This entry looks for the biaxial strain in the (001) plane at which Si3GeO8 (Immm) has a minimum direct gap of 3.7 eV, within 0.1 eV. The runs use PBEsol in GPAW. The choice of setting is limited to 0, +0.75, +1.5 and +2.25 %.

Starting at +0.75 % gives a value of 3.5 eV. The value lies below the target. A second point is needed. At +2.25 %, the result is 3.2 eV. The next setting comes from a straight line through the last two runs, which gives about -0.25 %. The nearest available choice is 0 %. The run there gives 3.7 eV. This is within tolerance. The search ends at 0 %, with 3.7 eV, after three runs.